Screening crystals of three elements by maximum zone-centre phonon frequency without LO shift

This part looks for a crystal among 13 crystals of three elements whose maximum zone-centre phonon frequency without LO shift is 160.8 cm⁻¹, with a tolerance of 20.0 cm⁻¹. Candidates are calculated one after the other with MACE-MPA-0, using MACE 0.3.16. The table below lists the bulk modulus of each candidate, taken from earlier calculations.

```
candidate  structure  bulk modulus (GPa)
VMoAs2         P-6m2               140.9
HfNb3Ge4        Pmmn               158.8
MnFe7B4         Cmm2               210.4
Ag2PdSn           Pm                78.3
Cs5AuSb2        R-3m                14.7
Co5Si3Ge2       P2/m               201.7
VW3Si8          Cmmm               271.4
CsKI2          P-3m1                 9.7
MnNi5Pt2        Cmmm               199.3
Ca5CdO6           Cm                79.8
ZnFe2Se4      spinel                59.5
Hf3TiC4         Cmmm               266.6
YAlN2           R-3m               186.5
```

Earlier results for crystals of three elements show that those with a higher bulk modulus mostly also have a higher maximum zone-centre phonon frequency without LO shift. This was used to guide the choice of candidates.

CsKI2 is calculated first, with a result of 111.2 cm⁻¹.

The value is too low. The next choice is therefore Cs5AuSb2, which has a higher bulk modulus of 14.7 GPa, and its result is 162.2 cm⁻¹.

This result is close enough to the target of 160.8 cm⁻¹, so the search ends with this crystal after two runs.